The question is which biaxial strain in the (001) plane brings the mean nearest-neighbour distance of Fe2NiB (I-4) to 2.099 Å, within 0.001 Å. Each run uses PBEsol in VASP 6.6.1. Available settings for runs: 0, +0.5, +1 and +1.5 %, and none in between.

The search starts at 0 % and gets 2.092 Å.

So far the result is too low, and stretching a crystal usually moves its atoms apart. The search therefore moves to +0.5 %: 2.099 Å.

This is within tolerance of the target, 2.099 Å, and the search ends after two runs.